The aim was to find the pressure at which Nb2Ag2Se3O3 (R3) attained a density of 6.592 g/cm³ within 0.060 g/cm³. Calculations were performed with PBE in the unnamed code. Only the settings 0, 4, 8 and 16 GPa were available for the calculations.

At 8 GPa, the initial run resulted in 6.956 g/cm³.
The result was too high, so the next setting was taken on the side indicated by the relation that pressure raises the density. 4 GPa was then calculated, giving 6.596 g/cm³.
The result was accordingly accepted as matching the target of 6.592 g/cm³, and the search was stopped.